### Screening crystals that contain iron for a given net spin moment per atom

We search 12 crystals that contain iron for a net spin moment per atom of 2.548 μB, within 0.060 μB, calculating one candidate after another with LAK as implemented in VASP. The geometries were taken from an earlier relaxation carried out with PBE. Earlier calculations give the density of states near the Fermi level of each candidate, as listed below.

| candidate | structure | DOS within 0.2 eV of the Fermi level (states/eV per atom) |
|---|---|---|
| FeNi | I4_1/amd | 0.7 |
| FeNiPtW | P4mm | 0.7 |
| LaFeBiO | P4/nmm | 0.6 |
| Fe2RuBiO6 | R3 | 0.5 |
| MnFeNiPt | Pmmm | 0.5 |
| MnFePd5Pt | Pmmm | 0.5 |
| Fe3Co | Cu3Au type | 0.9 |
| Ca2TaFeO6 | P4/mmm | 0.1 |
| LiFeAs | P4/nmm | 0.5 |
| Fe2CoNi | P3m1 | 0.7 |
| FeNiPdPt | Cmmm | 0.7 |
| Fe3PdN | Pm-3m | 0.6 |

Earlier results for crystals that contain iron show that those with a higher density of states near the Fermi level mostly have a larger net spin moment per atom, which helps guide the choice here.

Starting with MnFeNiPt, the calculation gives 2.031 μB. Since the result is below the target, the next candidate should have a higher density of states near the Fermi level. We pick LaFeBiO (0.6 states/eV per atom), which gives 0.792 μB. Here the trend fails: LaFeBiO lands further from the target, so factors other than the density of states near the Fermi level must play a part. The search goes on. With the result below the target, we try FeNi, whose density of states near the Fermi level of 0.7 states/eV per atom is higher. Its result is 1.867 μB. Too low, so a higher density of states near the Fermi level is called for. The next choice is Fe3Co, at 0.9 states/eV per atom, and it yields 2.562 μB. This crystal fits the target of 2.548 μB, which ends the search.